Calculations with r2SCAN in VASP are used to locate the strain along [100] under uniaxial stress at which V2O5 (Pmmn) has a minimum direct gap of 2.17 eV, within 0.01 eV. The structures were taken from an earlier relaxation with LDA. Calculations are available only at -1, 0, +1 and +2 %.

The first run, at +1 %, gives 2.10 eV. A value below the target after one run leaves the direction open, so the next run is placed at 0 %. The result is 2.17 eV. The target of 2.17 eV is met at 0 %, where the value is 2.17 eV. The search required two runs.